### Adjusting the thickness of a film with (111) faces to obtain a chosen density of states near the Fermi level for TiPt3 (Cu3Au type)

The question addressed by these PBEsol calculations in the unnamed code is at which thickness of a film with (111) faces the density of states near the Fermi level of TiPt3 (Cu3Au type) equals 0.47 states/eV per atom, within a tolerance of 0.01 states/eV per atom. Only the settings 6.8, 9, 11.3 and 13.5 Å were available for the runs.

The search begins at 13.5 Å, with a result of 0.41 states/eV per atom. The opening run sat at one end of the available settings, and the value it produced was too low. The remaining candidates all lie on one side, so 11.3 Å comes next. Its result is 0.47 states/eV per atom. This meets the target of 0.47 states/eV per atom within the tolerance, so the search stops after two runs.